This entry searches 14 crystals of space group I4_1/amd for a minimum direct gap of 1.801 eV. A deviation of 0.100 eV is accepted. Each candidate is calculated in turn with LDA (VWN) in FLEUR. Before these calculations, all structures were relaxed with PBEsol. The candidates and their known mean atomic masses are listed below.

```
candidate,mean atomic mass (u)
KScO2,29.0
SiO2,20.0
TiO2,26.6
ScAgO2,46.2
LiInO2,38.4
ScInN2,46.9
HfO2,70.2
NaBiS2,74.0
NaScO2,25.0
YAlN2,36.0
YInN2,57.9
ZrO2,41.1
LiScO2,21.0
SnO2,50.2
```

This search draws on earlier results for crystals of space group I4_1/amd. In those, the minimum direct gap was mostly smaller when the mean atomic mass was higher. The next candidate is chosen accordingly. First, LiScO2 is calculated. It gives 3.833 eV. This is above the target. The next candidate should have a higher mean atomic mass. The choice is ZrO2 (41.1 u), which gives 4.066 eV. The calculation for ZrO2 did not bring the target closer. Clearly the mean atomic mass does not decide alone. The search continues. As the result lies above the target, the next choice is YInN2, with a higher mean atomic mass of 57.9 u. It gives 1.414 eV. The linear estimate from the last two results is a mean atomic mass of roughly 55.4 u. SnO2, with 50.2 u, is the closest of those left, and its result is 1.805 eV. With this result the search is complete after four runs. This crystal is the answer.